Among 8 crystals of space group P3m1 that contain selenium, we seek one with a minimum direct gap of 0.27 eV within 0.03 eV. The minimum direct gap is calculated for one candidate at a time with WC in Elk. Structural relaxation preceded the present calculations and was carried out with PBE.

For every candidate, the mean atomic mass is available beforehand and is summarized in the table.

| candidate | mean atomic mass (u) |
|---|---|
| ZnCdSeS | 72.2 |
| MgCdSeS | 61.9 |
| ZnCd2SeS2 | 72.2 |
| Zn2TeSe | 84.3 |
| Cd2SeS | 84.0 |
| ZnCd2Te2Se | 104.1 |
| MgCdSe2 | 73.7 |
| ZnCdSe2 | 83.9 |

As earlier results for crystals of space group P3m1 that contain selenium show, candidates whose mean atomic mass is higher usually have a minimum direct gap that is smaller. The search is steered by this trend.

The initial candidate, ZnCdSeS, returns a minimum direct gap of 0.44 eV. The value lies above the target. The next candidate, ZnCdSe2, has a higher mean atomic mass of 83.9 u and gives 0.47 eV. For ZnCdSe2, the value departed from the target against expectation, so the mean atomic mass alone does not determine the outcome. The search proceeds nonetheless. With the result too high, Zn2TeSe is selected for its higher mean atomic mass (84.3 u). Its calculated value is 0.32 eV. This result is too high, so a crystal with a higher mean atomic mass is chosen next: ZnCd2Te2Se, with a mean atomic mass of 104.1 u. It gives 0.26 eV. ZnCd2Te2Se meets the target with 0.26 eV, after four runs.